# The volume per atom of Ti2FeRuO6 (R3) as a function of pressure

The question is at which pressure the volume per atom of Ti2FeRuO6 (R3) reaches 9.57 Å³, within 0.01 Å³. Calculations with PBEsol in the unnamed code answer it. Calculations are available only at 0, 1.5, 3 and 4.5 GPa, so the answer must be chosen from these settings.

Starting at 1.5 GPa gives 9.51 Å³. The value so far is too low. Since pressure lowers the volume per atom, the next run uses 0 GPa, which gives 9.57 Å³. The target of 9.57 Å³ is thereby reached within the tolerance, after two runs in total.